Search among crystals of two elements for a given transverse speed of sound

The aim is to find which of 11 crystals of two elements has a transverse speed of sound of 0.706 km/s, within 0.100 km/s. The transverse speed of sound is calculated for one candidate at a time with PBEsol in VASP. Earlier calculations give the mean nearest-neighbour distance for every candidate, as shown in the following table.

```
candidate,structure,mean nearest-neighbour distance (Å)
AlAu3,Cu3Au type,2.86
Ga2S3,R-3c,2.38
Si11Ge,Pmm2,2.36
Al5Mo,P6_322,2.74
CaMn,CsCl type,3.13
Au3Sn,I4/mmm,2.95
ZrCo3,Cu3Au type,2.61
Mg2Cu,antifluorite,2.69
ZrMo2,cubic Laves,2.82
AlPd,CsCl type,2.64
BSb,zinc blende,2.27
```

The candidates are crystals of two elements. For such crystals of two elements, earlier results link a larger mean nearest-neighbour distance with a lower transverse speed of sound in most cases. The choice relies on this link.

The first candidate is BSb, with a transverse speed of sound of 3.738 km/s. Since the value is above the target, a crystal with a larger mean nearest-neighbour distance is chosen next. This is AlAu3 (2.86 Å), which gives 1.291 km/s. Fitting a straight line to the last two points gives a target mean nearest-neighbour distance near 3.00 Å. Au3Sn, with 2.95 Å, is the nearest candidate left and gives 0.742 km/s. This crystal meets the target, which ends the search.